Search over 9 crystals that contain niobium for a formation energy of -0.252 eV/atom, within 0.040 eV/atom. Method: r2SCAN. Program: GPAW 26.7.0. One candidate per run.

Known mean nearest-neighbour distance, taken from earlier calculations, per candidate:

<table>
<tr><th>candidate</th><th>structure</th><th>mean nearest-neighbour distance (Å)</th></tr>
<tr><td>Nb3Al</td><td>Pm-3n</td><td>2.67</td></tr>
<tr><td>Nb2CN</td><td>Imm2</td><td>2.22</td></tr>
<tr><td>TaNbMo2As8</td><td>P1</td><td>2.59</td></tr>
<tr><td>Sr2ZrNbO6</td><td>P4/mmm</td><td>2.20</td></tr>
<tr><td>TiNbRu2</td><td>P4/mmm</td><td>2.67</td></tr>
<tr><td>TaNbCo6</td><td>P-6m2</td><td>2.46</td></tr>
<tr><td>TiTaNbN3</td><td>P3m1</td><td>2.16</td></tr>
<tr><td>Hf3NbSi8</td><td>C222</td><td>2.60</td></tr>
<tr><td>Nb2Ru3MoSi3</td><td>Amm2</td><td>2.50</td></tr>
</table>

For crystals that contain niobium, mean nearest-neighbour distance and formation energy mostly rise together: a larger mean nearest-neighbour distance, a higher formation energy. This guides which candidate comes next. Run 1 is TaNbMo2As8. Its formation energy comes out as -0.412 eV/atom. Too low, so the search moves to a larger mean nearest-neighbour distance. Hf3NbSi8 has 2.60 Å and gives -0.491 eV/atom. Hf3NbSi8 goes against the rule of thumb. Its result is further from the target. The mean nearest-neighbour distance alone does not decide. The search continues. Since the result is below the target, a crystal with a larger mean nearest-neighbour distance is chosen next. This is Nb3Al, whose mean nearest-neighbour distance is 2.67 Å, and it gives -0.228 eV/atom. This is the crystal searched for. The search ends.